The aim was to find the biaxial strain in the (0001) plane that brings the volume per atom of Ge3N4 (P6_3/m) to 12.37 Å³, within a tolerance of 0.03 Å³, on the basis of PBEsol calculations carried out in the unnamed plane-wave code. Runs can be carried out only at 0, +1, +2 and +3 %, with no intermediate settings.

The search starts at +1 % with a result of 12.58 Å³. So far the value is too high. It is known that stretching a crystal usually gives it more volume, and the search therefore continues with 0 %, for which we obtain 12.39 Å³. Since this is within the tolerance, the search is complete after two runs.